The question addressed here is which of 10 crystals of two elements has a density of 9.33 g/cm³, within 0.30 g/cm³. The density is calculated with PBE in SIESTA, one candidate at a time. For all candidates, the mean atomic mass is available beforehand. The values are as follows.

| candidate | mean atomic mass (u) |
|---|---|
| AlPd (CsCl type) | 66.70 |
| NbMo (Cmmm) | 94.43 |
| InTe (I4/mcm) | 121.21 |
| PdSi (Pnma) | 67.25 |
| PtPb (NiAs type) | 201.14 |
| Al2Ru (P4/mmm) | 51.68 |
| NbGa3 (I4/mmm) | 75.52 |
| Ni2Pt (CdI2 type) | 104.16 |
| AgW6 (Fmmm) | 172.99 |
| HfO2 (rutile) | 70.16 |

For crystals of two elements, earlier results indicate that the density is mostly higher where the mean atomic mass is higher. The choice of the next candidate follows this. The search begins with Ni2Pt, which gives 13.47 g/cm³. The result lies above the target. Moving to a lower mean atomic mass, the next candidate is AlPd, at 66.70 u, and it gives 7.63 g/cm³. A straight line through the last two results puts the target at a mean atomic mass of about 77.60 u. NbGa3 comes nearest among those left, at 75.52 u. It gives 7.71 g/cm³. As the value falls short of the target, the next candidate is chosen with a higher mean atomic mass. This is NbMo (94.43 u), which yields 9.28 g/cm³. This identifies the crystal sought, after four runs.